We have 11 crystals that contain germanium. We want one whose maximum zone-centre phonon frequency without LO shift is 847 cm⁻¹, give or take 20 cm⁻¹. Candidates are calculated one by one with PET-OMat-S in UPET 0.3.1. The table shows the mean nearest-neighbour distance for every candidate, taken from earlier calculations.

| candidate | structure | mean nearest-neighbour distance (Å) |
|---|---|---|
| Pt2SiGe | Pmm2 | 2.53 |
| NbSi5Ge3C3 | P3m1 | 2.17 |
| PdPtGe | I-4m2 | 2.55 |
| Ti2Co2SiGe | P-6m2 | 2.49 |
| Rh3Ge | Cu3Au type | 2.72 |
| Ge3Pb3C2 | R3m | 2.32 |
| CdAu2GeTe4 | I-42m | 2.73 |
| Li4InAgGe2 | R-3m | 2.70 |
| Co4Si3Ge | Pm | 2.29 |
| MnGeO3 | R3c | 1.94 |
| YMgGe | P6_3/mmc | 2.85 |

We use a rule from earlier results for crystals that contain germanium. A larger mean nearest-neighbour distance usually comes with a lower maximum zone-centre phonon frequency without LO shift. This guides the choice. Start with YMgGe. The calculated maximum zone-centre phonon frequency without LO shift is 304 cm⁻¹. A smaller mean nearest-neighbour distance should bring the value up. So we try NbSi5Ge3C3, at 2.17 Å. The result is 843 cm⁻¹. So this crystal is the one sought. We stop here.